**The band gap of GaSb (zinc blende) as a function of pressure**

The study seeks the pressure at which GaSb (zinc blende) has a band gap of 0.58 eV, within 0.02 eV. We run PBEsol in Quantum ESPRESSO to find it. Runs are available at 2, 4, 6 and 8 GPa and at no other setting.

We start at 8 GPa and obtain 0.62 eV. The opening run at the edge of the range returns a value above the target. That leaves settings on one side only, and 4 GPa comes next, with a result of 0.49 eV. A straight line through the last two runs reaches the target at about 6.8 GPa. The nearest available setting, 6 GPa, gives 0.57 eV. This falls inside the tolerance, and no further run is needed.